We seek the biaxial strain in the (0001) plane at which Fe (hcp) has a Fermi velocity of 3.69 ×10⁵ m/s. A deviation of 0.01 ×10⁵ m/s is accepted. The Fermi velocity is calculated with PBEsol, using VASP 6.6.1. Runs are possible at 0, +0.5, +1 and +1.5 %, and at no other setting.

The first setting is 0 %. It gives 3.76 ×10⁵ m/s. The value from the first run is too high. That run used the outermost setting, so nothing lies further in that direction. We therefore turn to +0.5 %, and obtain 3.73 ×10⁵ m/s. On a linear estimate, the target lies at about +1.17 %. The nearest setting we can use is +1 %. There the value is 3.69 ×10⁵ m/s. This is within the tolerance. No further run is needed.

The following table summarises the runs. The order is that in which they were carried out.

| strain (%) | mean Fermi velocity (×10⁵ m/s) |
|---|---|
| 0 | 3.76 |
| 0.5 | 3.73 |
| 1 | 3.69 |